# Using strain along the line at right angles to a shortest lattice vector under uniaxial stress to adjust the mean nearest-neighbour distance of NbBiSe4 (single layer)

For NbBiSe4 (single layer), the mean nearest-neighbour distance depends on the strain along the line at right angles to a shortest lattice vector under uniaxial stress. We look for the setting that gives 2.6063 Å, within 0.0004 Å, using LDA in Quantum ESPRESSO. The choice is restricted. Runs are possible at -1.5, -0.75, 0, +0.75 and +1.5 %, and not at values in between.

Our first run is at 0 %. It yields 2.6104 Å. Here the result is too high. Since stretching a crystal usually moves its atoms apart, we can tell where to look rather than guess. The next run uses -0.75 %, and it yields 2.6086 Å.

Drawing a straight line through the last two results, we expect the target near -1.71 %. We run at -1.5 %, the closest setting available, and obtain 2.6062 Å. The result lies within the tolerance, so no further runs are needed.